Finding the biaxial strain in the (11-20) plane that gives SiO2 (P6_322) a chosen volume per atom

To find the biaxial strain in the (11-20) plane at which SiO2 (P6_322) has a volume per atom of 15.966 Å³ within 0.050 Å³, runs at several settings are calculated with CHGNet 0.3.0 in the chgnet package. Calculations are available only at -1.5, -0.75, 0, +0.75 and +1.5 %.

Starting at 0 %, the result is 16.175 Å³. So far the value is too high. It is known that stretching a crystal usually gives it more volume, and this points to -0.75 % as the next setting. The calculation there gives 15.974 Å³. That is close enough to the target of 15.966 Å³, and the search stops here.